**Finding the thickness of a film with (11-20) faces that gives Ta2CN (P3m1) the wanted density of states near the Fermi level**

This section asks which thickness of a film with (11-20) faces gives Ta2CN (P3m1) a density of states near the Fermi level of 0.486 states/eV per atom, within 0.005 states/eV per atom. Each run is a PBEsol calculation in VASP 6.6.1. The calculations are limited to a fixed set of settings, namely 4.8, 6.5, 8.1 and 9.7 Å.

A first calculation at 6.5 Å yields 0.433 states/eV per atom.

That falls short of the target, but with one point we cannot say which way to move. A run at 8.1 Å gives 0.460 states/eV per atom.

Going the right way, but not yet far enough, we take the next run at 9.7 Å and obtain 0.488 states/eV per atom.

This run meets the target. At 9.7 Å we obtain 0.488 states/eV per atom, and the search ends after three runs.